We look for the biaxial strain in the (010) plane that brings the volume per atom of Ga5InAs5P (Cm) to 24.401 Å³ (tolerance 0.070 Å³), using GFN1-xTB in tblite 0.8.0. Runs are possible only at -1.5, 0, +1.5 and +3 %.

A run at 0 % opens the search with 23.896 Å³. The value so far is too low. Since stretching a crystal usually gives it more volume, the next run uses +1.5 %. It gives 24.378 Å³. The value falls within the tolerance. No further run is needed.